We are looking among 8 crystals that contain antimony for one with a volume per atom of 31.8 Å³, give or take 0.4 Å³. Each candidate is calculated separately with rev-vdW-DF2 in VASP. This table gives the known mean atomic mass for every candidate.

```
candidate	mean atomic mass (u)
GeSb2Te4 (I-4m2)	118.1
BiSb3Te2Se4 (Cm)	114.5
CrSbCl (P3m1)	69.7
Sb2S2O (C2/m)	64.7
LiSn2SbBr8 (P4mm)	83.8
Ga2B2SbN3 (Pmm2)	40.6
Ga3SbTe6 (R3m)	109.7
Sb2TeSe2 (R3m)	105.8
```

For crystals that contain antimony, earlier results point to a pattern: when the mean atomic mass is higher, the volume per atom is mostly larger as well. We choose candidates with that in mind. We start with Ga3SbTe6: 28.2 Å³. Too low. We move to a higher mean atomic mass and take GeSb2Te4, with 118.1 u, which gives 31.8 Å³. The search stops with this crystal, since it is the one we were looking for.